**Screening crystals of two elements by maximum zone-centre phonon frequency without LO shift**

Among 11 crystals of two elements, we seek one with a maximum zone-centre phonon frequency without LO shift of 558.06 cm⁻¹ within 10.00 cm⁻¹. The calculations use PET-OMat-S as implemented in UPET, one candidate at a time.

For each candidate, the mean nearest-neighbour distance is known from previous calculations. These values are shown below.

| candidate | structure | mean nearest-neighbour distance (Å) |
|---|---|---|
| CrN | NiAs type | 2.03 |
| LiTa3 | Pm-3n | 2.66 |
| TaCo5 | C2/m | 2.45 |
| Pt3W4 | I4mm | 2.75 |
| TaNi | P4/nmm | 2.59 |
| CuRh3 | Pmmm | 2.65 |
| MnNi | CsCl type | 2.52 |
| Mo3N2 | R3m | 2.16 |
| FeSb3 | Im-3 | 2.55 |
| Ru3Sn2 | R-3m | 2.74 |
| Fe3Co2 | I4/mmm | 2.46 |

Among crystals of two elements, those with a larger mean nearest-neighbour distance mostly have a lower maximum zone-centre phonon frequency without LO shift, according to earlier results. The search uses this trend.

1. Our first candidate, TaCo5, yields 241.51 cm⁻¹.
2. The result is too low. We therefore pick a crystal with a smaller mean nearest-neighbour distance: CrN, at 2.03 Å. It gives 646.36 cm⁻¹.
3. Fitting a straight line to the last two results gives a mean nearest-neighbour distance of about 2.12 Å. Of the candidates left, Mo3N2 lies closest with 2.16 Å. The calculation returns 563.23 cm⁻¹.

The search is complete after three runs, as this crystal meets the target within the tolerance.